# Screening potassium-doped crystals that contain oxygen by change in volume per atom

We are looking among 12 potassium-doped crystals that contain oxygen for one with a change in volume per atom of 2.374 %, give or take 0.100 %. Candidates are calculated one by one with PBE in VASP 6.6.1.

We already have the distance to the site's neighbours of every candidate from earlier calculations. The table sums it up.

```
candidate,crystal structure,defect,mean distance to neighbours (Å)
Ba2TiNbO6,P4/mmm,"K-doped, cell of 30 atoms",2.898
Sr2ZrHfO6,I4/m,"K-doped, cell of 40 atoms",2.916
Ba3Zr2HfO9,P4/mmm,"K-doped, cell of 30 atoms",3.026
SrHfO3,Imma,"K-doped, cell of 30 atoms",2.853
NaLiTa2O6,R3,"K-doped, cell of 40 atoms",2.633
NaLiTaNbO6,R3,"K-doped, cell of 40 atoms",2.627
BaTiO3,R3m,"K-doped, −1% biaxial strain in the (0001) plane, cell of 35 atoms",2.881
Sr2LaFeO6,R-3,"K-doped, cell of 30 atoms",2.854
Sr2ZrSnO6,I4/m,"K-doped, cell of 30 atoms",2.871
Sr2HfTiO6,I4/m,"K-doped, cell of 30 atoms",2.901
BaSnO3,cubic perovskite,"K-doped, cell of 40 atoms",3.015
Ba2ZrHfO6,Fm-3m,"K-doped, cell of 40 atoms",3.029
```

Among potassium-doped crystals that contain oxygen, those with a larger distance to the site's neighbours mostly have a smaller change in volume per atom, judging by earlier results. That shapes which candidate we try. Starting with K-doped Ba2TiNbO6, we get a change in volume per atom of -0.628 %. Below target, so on to K-doped NaLiTaNbO6, where the distance to the site's neighbours is smaller (2.627 Å). It gives 2.381 %. The search is done, since this crystal is the match. Total: two runs.